Which of 13 crystals of three elements reaches a band gap of 1.72 eV, within 0.10 eV? To answer this, I computed the band gap of one candidate at a time with PW91 in GPAW. The structures used here had been relaxed with r2SCAN in advance.

The candidates and their known mean atomic masses are shown in the table below.

```json
[
  {"candidate": "MgAl2C2", "structure": "P-3m1", "mean atomic mass (u)": 20.5},
  {"candidate": "Si3GeSn4", "structure": "Pmm2", "mean atomic mass (u)": 79.0},
  {"candidate": "Ta2Al5Pt", "structure": "P4/mmm", "mean atomic mass (u)": 86.5},
  {"candidate": "Si3Sn4Pb", "structure": "Pmm2", "mean atomic mass (u)": 95.8},
  {"candidate": "GeSnSe2", "structure": "Cm", "mean atomic mass (u)": 87.3},
  {"candidate": "W4MoN5", "structure": "Cm", "mean atomic mass (u)": 90.1},
  {"candidate": "ZnCd3Te4", "structure": "Cm", "mean atomic mass (u)": 114.1},
  {"candidate": "Si14GeSn", "structure": "P-4m2", "mean atomic mass (u)": 36.5},
  {"candidate": "Ta4CN2", "structure": "I4/mmm", "mean atomic mass (u)": 109.1},
  {"candidate": "Al4AsN3", "structure": "Pm-3m", "mean atomic mass (u)": 28.1},
  {"candidate": "Hf4CN2", "structure": "Cmme", "mean atomic mass (u)": 107.7},
  {"candidate": "SnSiO4", "structure": "C2", "mean atomic mass (u)": 35.1},
  {"candidate": "SiGeO4", "structure": "C222_1", "mean atomic mass (u)": 27.5}
]
```

The choice of candidates was guided by earlier results for crystals of three elements, in which a higher mean atomic mass was mostly accompanied by a smaller band gap. The first candidate was Al4AsN3, for which I obtained a band gap of 0.54 eV. With the result too low, I selected MgAl2C2, which has a lower mean atomic mass of 20.5 u. It yielded 1.76 eV. This agrees with 1.72 eV within the tolerance, so no further candidates needed to be examined.